ZrTa2C3 (C2/m): the biaxial strain in the (001) plane needed for a target density

Target: a density of 11.42 g/cm³, within 0.02 g/cm³, for ZrTa2C3 (C2/m). Setting varied: biaxial strain in the (001) plane. Method: MACE-MPA-0 in MACE 0.3.16. Only the settings 0, +0.75, +1.5 and +2.25 % can be computed.

Run one, at 0 %: 11.54 g/cm³. The current value is too high, and stretching a crystal usually lowers its density. This points to +0.75 % as the next setting. It gives 11.43 g/cm³. The result lies close enough to 11.42 g/cm³, within the tolerance, and the search is complete.